A search of crystals that contain barium by maximum zone-centre phonon frequency without LO shift

Which of 15 crystals that contain barium has a maximum zone-centre phonon frequency without LO shift of 255 cm⁻¹, within 20 cm⁻¹? To find out, I calculated the maximum zone-centre phonon frequency without LO shift for one candidate at a time. I used PET-OMat-S in UPET. The table below lists the bulk modulus of each candidate. These values come from earlier calculations.

```
candidate    structure  bulk modulus (GPa)
Ba2SbI            P3m1               17.64
BaSrAl7Ge         P4mm               53.07
BaCaLi2As2       P-3m1               40.27
Ba3Sn2O7        I4/mmm              107.19
Ba2VRuO6        P4/mmm              156.12
Ba3MoO6           C2/m               89.00
Ba3Mn4PbO12      P-3m1              108.56
Ba2MgHgO4       P4/mmm               51.32
BaTiAg2S4         I222               35.52
Ba2CrCuF8         Fmmm               53.45
BaMoB2O6           R-3               96.38
Ba2Pd5Pt5         Cmmm              123.37
BaCaMg4P4         P2/m               52.85
BaCaSb4             Pm               31.42
Ba2NaLiSb2       P-62m               27.57
```

The choice of candidate follows earlier results. For crystals that contain barium, the bulk modulus and the maximum zone-centre phonon frequency without LO shift mostly rise together.

1. The first candidate is Ba2MgHgO4. Its maximum zone-centre phonon frequency without LO shift comes out as 607 cm⁻¹.
2. The last result is above the target. So I looked for a lower bulk modulus. Ba2SbI has a bulk modulus of 17.64 GPa and gives 108 cm⁻¹.
3. The last two results define a straight line. On this line, the target lies at a bulk modulus of about 27.56 GPa. The next candidate is Ba2NaLiSb2, with 27.57 GPa. It gives 265 cm⁻¹.

The target of 255 cm⁻¹ is met within the tolerance. The search over crystals took three runs.